Selecting a crystal by maximum zone-centre phonon frequency without LO shift among crystals that contain cobalt

The aim is to find, among 12 crystals that contain cobalt, one with a maximum zone-centre phonon frequency without LO shift of 341 cm⁻¹, within 2 cm⁻¹. Candidates are calculated one at a time with EAM in LAMMPS.

Below, the known mean atomic mass is given for each candidate.

| candidate | mean atomic mass (u) |
|---|---|
| CoNi2Pd (C2/m) | 70.7 |
| Al2Co (P-3m1) | 37.6 |
| CoNi4PdPt2 (Pmmm) | 98.8 |
| Fe5Co6Pt (Pmmm) | 69.0 |
| FeCo2Pd2 (C2/m) | 77.3 |
| CoNi3Pd2 (Amm2) | 74.6 |
| Co3Pd (Cu3Au type) | 70.8 |
| CoNiCuPt (Pmmm) | 94.1 |
| Co3NiCu4 (P4/mmm) | 61.2 |
| Fe3Co3Ni5Pt (Pm) | 69.4 |
| Fe2Co3Pt3 (R3m) | 109.2 |
| Co3Ag (Pmmn) | 71.2 |

Guiding the choice here is a trend from earlier results for crystals that contain cobalt, in which a higher mean atomic mass mostly comes with a lower maximum zone-centre phonon frequency without LO shift.

1. Starting with Co3NiCu4, the maximum zone-centre phonon frequency without LO shift comes out as 302 cm⁻¹.
2. Al2Co follows, as its mean atomic mass of 37.6 u is lower and the last result was too low. The result is 341 cm⁻¹.

At 341 cm⁻¹, Al2Co meets the target. In total, two runs were made.